## Finding the strain along [0001] under uniaxial stress that gives ScGaCu2O4 (P-3m1) a wanted uniaxial stress

The aim is to find the strain along [0001] under uniaxial stress at which ScGaCu2O4 (P-3m1) has a uniaxial stress of -5.197 GPa, to within 0.500 GPa. Runs are made with PBE+U in GPAW 26.7.0. The calculations are limited to -1.6, -0.8, +0.8 and +1.6 %, and no other settings are possible.

We start at -0.8 % and obtain -2.653 GPa. Current value: too high. Because more stretching needs more tensile stress, the search moves toward -1.6 %. Result: -5.322 GPa. Since this lies within the tolerance, the setting is accepted and the search ends.